**Young's modulus of LiF (rock salt) as a function of share of F replaced by H**

Aim: to find the share of F replaced by H at which the Young's modulus of LiF (rock salt) reaches 97.43 GPa, within 0.70 GPa. Method: PBEsol calculations in VASP. The protocol allows calculations at 0, 33.3, 50, 83.3 and 100 % and at no intermediate or further settings.

The first run is made at 0 % and gives 130.00 GPa. The first run used an end setting of the range and its result was too high, so only settings on one side remain. The next is 33.3 %, which gives 114.70 GPa. On a linear estimate the target lies at about 71 %. Of the settings available, 83.3 % is nearest. It gives 98.79 GPa. The step went in the right direction but not far enough, so the next run is at 100 %, further on. It gives 97.06 GPa. At 100 %, with 97.06 GPa, the target is met. The search took four runs.